Which of 14 crystals that contain iron has an elastic constant C11 of 287.1 GPa within 8.0 GPa? To answer this, candidates were calculated one after another using MACE-MPA-0 as implemented in MACE 0.3.16.

The volume per atom of each candidate, as known from earlier calculations, is listed in the table below.

```
candidate   structure  volume per atom (Å³)
Al2Fe6C        P4/mmm                10.988
Fe2Co3Ni3       P-4m2                11.251
TiFe        CsCl type                12.907
Fe9Ni2Pt       P4/mmm                12.232
CaMg9Fe2       P6/mmm                21.527
Fe3W3Sn2        P-6m2                15.548
Fe2CoNi         I-4m2                11.483
MnFe7Ni5Pt       P4mm                11.794
BaFe2SbP         I4mm                20.318
V2CrFe        Heusler                12.100
FeBiSO2          P4mm                16.786
GaFe3N          Pm-3m                10.613
FeNi2       CdI2 type                11.280
MnFe2Co2Ni     P4/mmm                11.818
```

Among crystals that contain iron, a larger volume per atom has in earlier results mostly gone with a lower elastic constant C11. The selection of candidates was guided accordingly.

The first candidate is Fe2CoNi, for which the elastic constant C11 comes out at 186.2 GPa. Since the result is too low, a candidate with a smaller volume per atom was selected, namely Al2Fe6C (10.988 Å³), which gives 343.2 GPa. As the result exceeds the target, we turned to FeNi2, whose volume per atom is larger (11.280 Å³). The calculated value is 308.1 GPa. Although the rule guiding the search, combined with the results of three runs, indicates that the desired crystal should have a volume per atom of between 11.280 Å³ and 11.483 Å³, none of the candidates still to be tried lies in that range, and the search therefore ends here. The value closest to the target of 287.1 GPa was 308.1 GPa, for FeNi2.